## Among crystals that contain silicon, a crystal with the wanted Debye temperature

The task is to find, among 10 crystals that contain silicon, a crystal whose Debye temperature lies within 20.00 K of 341.64 K. Candidates are calculated one after the other with r2SCAN in GPAW 26.7.0. For each candidate, the volume per atom is already known from earlier calculations and is given below.

```
candidate,volume per atom (Å³)
SiGe (rock salt),17.659
SiSn (P3m1),27.152
TiSiC2 (P3m1),11.684
LiIr2Si (Heusler),12.121
SiPb3 (P-4m2),35.444
Si11Ge (Pmm2),20.423
LiCo2Si (Heusler),10.027
SiGe (wurtzite),21.434
ZnSiBiSb (I2_12_12_1),28.799
SiSn (rock salt),22.141
```

Since earlier results for crystals that contain silicon show that those with a larger volume per atom mostly have a lower Debye temperature, the volume per atom of each candidate offered a guide to where its Debye temperature would lie. Starting with LiIr2Si, the calculation gives 444.18 K. This is too high, so a crystal with a larger volume per atom is next: SiGe (rock salt), whose volume per atom is 17.659 Å³. It gives 347.00 K. This is the crystal sought, since its result meets the target of 341.64 K.